Finding the thickness of a film with (11-20) faces that gives NbN (WC type) a chosen mean nearest-neighbour distance

Calculations with LDA in the unnamed code are used to find the thickness of a film with (11-20) faces at which the mean nearest-neighbour distance of NbN (WC type) comes to 2.1599 Å, within 0.0030 Å. The choice is limited to 5.8, 8.8, 11.7 and 14.6 Å, since these are the only settings at which runs can be made.

The search starts at 5.8 Å, with a result of 2.0912 Å. A result below the target from the first run, made at an extreme setting, leaves only one side of the range to explore. The search therefore moves to 11.7 Å, where the value is 2.1475 Å. That step was in the right direction but too small, and the next run is at 14.6 Å. It yields 2.1589 Å. Since this falls within the tolerance, the search is complete after three runs.